The task is to identify which of 9 crystals that contain indium has a degree of spin polarisation near the Fermi level of 64.3 %, within 0.9 %. The degree of spin polarisation near the Fermi level is calculated with PW91 in FLEUR, one candidate at a time. All structures were first relaxed using PBE, and the present calculations were performed on these relaxed structures. As a basis for the selection, the table lists the previously known mean atomic mass of each candidate.

```json
[
  {"candidate": "In2Fe3 (R-3m)", "mean atomic mass (u)": 79.43},
  {"candidate": "CrInCN (P4/mmm)", "mean atomic mass (u)": 48.21},
  {"candidate": "InCo4Ge (P-6m2)", "mean atomic mass (u)": 70.53},
  {"candidate": "MnInNi2 (Heusler)", "mean atomic mass (u)": 71.79},
  {"candidate": "InNi3 (Cu3Au type)", "mean atomic mass (u)": 72.72},
  {"candidate": "InFe3 (Cu3Au type)", "mean atomic mass (u)": 70.59},
  {"candidate": "Mn3InC (Pm-3m)", "mean atomic mass (u)": 58.33},
  {"candidate": "InCoNi (P6_3/mmc)", "mean atomic mass (u)": 77.48},
  {"candidate": "InFePd6 (P4/mmm)", "mean atomic mass (u)": 101.15}
]
```

In earlier results for crystals that contain indium, the crystals with a higher mean atomic mass mostly have a lower degree of spin polarisation near the Fermi level. The search makes use of this.

For InFe3, the first candidate, the degree of spin polarisation near the Fermi level comes out as 57.2 %.

This is too low, so a crystal with a lower mean atomic mass is taken next. The choice is InCo4Ge, with a mean atomic mass of 70.53 u, and it gives 64.6 %.

It is thus the crystal that was sought, and the search ends here.